I sought the pressure at which the band gap of FeF2 (rutile) reaches 4.45 eV within 0.01 eV, using PBE0 calculations in the unnamed code. The structures used here had been relaxed with PBE in advance. Calculations can be carried out only at the following settings: 0, 5, 10 and 15 GPa.

I started the search at 0 GPa, which gave 4.36 eV.

My first run, at an end of the range of settings, fell short of the target. With every remaining setting on one side of it, I continued with 5 GPa and obtained 4.45 eV.

The result agrees with the target within the tolerance, and the search was complete after two runs.